Which of 14 crystals that contain ruthenium has a degree of spin polarisation near the Fermi level of 76.36 %, within 3.00 %? We calculate the degree of spin polarisation near the Fermi level with r2SCAN in VASP, one candidate at a time. The structures used here were relaxed beforehand with PBEsol, another method. Each candidate's mean atomic mass is known in advance and appears in the table.

```
candidate           mean atomic mass (u)
CoAgPtRu (Pmmm)                      116
CoIrRu (I4mm)                        117
YRu3Pb2 (P6/mmm)                     134
Sr2ZrRuO6 (Amm2)                      46
LiRu3Si2 (P6/mmm)                     61
Fe6RuGe (P4/mmm)                      64
Ba2TiRuO6 (P4/mmm)                    52
BaRu2PbO6 (P4/mmm)                    64
MnRu3Ge4 (R3)                         81
TaCo2Ru2Mo (Imm2)                     99
AlRuSb2O6 (C2/m)                      47
TaCoNiRu (Pmmm)                      100
Co2Ni3Ru3 (P-4m2)                     75
AlNi2Ru (Heusler)                     61
```

For crystals that contain ruthenium, earlier results suggest that a higher mean atomic mass usually goes with a lower degree of spin polarisation near the Fermi level. This helps us decide which candidate to try.

1. We start with TaCo2Ru2Mo. The calculation gives 3.65 %.
2. To bring the value up toward the target, we try Sr2ZrRuO6, with a lower mean atomic mass of 46 u. The result is 87.89 %.
3. If the mean atomic mass and the result were linked by a straight line, the target would sit at about 53 u. We choose Ba2TiRuO6, whose mean atomic mass of 52 u is closest, and get 75.23 %.

We are now close enough to the target of 76.36 %, and this crystal is the one we wanted.